Reaching a set electronic permittivity in Sr2H2BrCl (P4mm) by adjusting the pressure

This section searches for the pressure at which Sr2H2BrCl (P4mm) has an electronic permittivity of 4.09, within 0.03. The runs use PBEsol in Quantum ESPRESSO 7.5. No values are stored for settings other than 0, 4, 8, 12 and 16 GPa.

The first run, at 0 GPa, gives 3.89. With the first run at an extreme setting and a result below the target, there is no room to go further out. The search continues with 8 GPa and obtains 4.23. Drawing a straight line through the last two results puts the target near 4.7 GPa. The closest setting on offer, 4 GPa, gives 4.08. That result is close enough to 4.09, and the search stops after three runs.